The target is an ionisation energy of 5.579 eV, with a tolerance of 0.050 eV. There are 9 films with (11-20) faces to choose from. Each ionisation energy comes from an rSCAN calculation in VASP. The crystal structures were relaxed with r2SCAN before these calculations.

For reference, the table gives the band gap of all candidates. The numbers are from earlier calculations.

```
candidate         crystal structure   film  band gap (eV)
Al3AsPN(11-20)                 P3m1  7.3 Å            1.7
Zn2BeS3(11-20)                 P3m1  7.3 Å            3.5
InAlSb2(11-20)                 P3m1  6.7 Å            0.7
GaAlN2(11-20)                  P3m1  7.9 Å            2.5
HgCdTe2(11-20)                 P3m1  9.2 Å            1.4
AlGaInAs3(11-20)               P3m1  8.2 Å            1.4
SnPb4TeS4(11-20)                R3m  4.2 Å            1.5
GaInP2(11-20)                   R3m  6.0 Å            0.8
ZrSiC2(11-20)                   R3m  9.9 Å            0.9
```

The choice of candidate relies on earlier results for films with (11-20) faces. In those results, the ionisation energy is mostly higher where the band gap is larger.

The first crystal tried is SnPb4TeS4(11-20), with an ionisation energy of 4.733 eV. The result is below the target. The next candidate should have a larger band gap. That is GaAlN2(11-20), at 2.5 eV, which gives 5.932 eV. The value exceeds the target. The search moves to a smaller band gap. Al3AsPN(11-20) has 1.7 eV and gives 5.563 eV. This crystal reaches 5.579 eV within the tolerance. The search stops here.